Setting the volume per atom of V (bcc) through adjustment of the pressure

The aim is to find the pressure at which the volume per atom of V (bcc) reaches 12.62 Å³, to within 0.02 Å³. This is answered with WC calculations in Quantum ESPRESSO. It should be borne in mind that the workflow permits runs at 0, 1.5, 3 and 6 GPa alone.

Starting at 0 GPa yields 12.97 Å³. It is known that pressure lowers the volume per atom. With the present value too high, the search therefore moves to 3 GPa, which returns 12.78 Å³. Fitting a straight line to the last two results puts the target at roughly 5.5 GPa. The closest setting that can be used is 6 GPa, and it gives 12.61 Å³. The result is within tolerance, which concludes the search.